The aim was a transverse strain of -0.254 % for RuGe (CsCl type), within 0.050 %, by varying the strain along [001] under uniaxial stress. Calculations used PBE in CP2K. Only -2.4, -1.2, +1.2 and +2.4 % are available as settings for the runs.

Starting at +2.4 %, we obtain -0.528 %. It is known that a crystal that is stretched in one direction usually shrinks across it. The result so far was too low, so the next setting was +1.2 %. This gave -0.271 %. This meets the target within the tolerance. The search required two runs.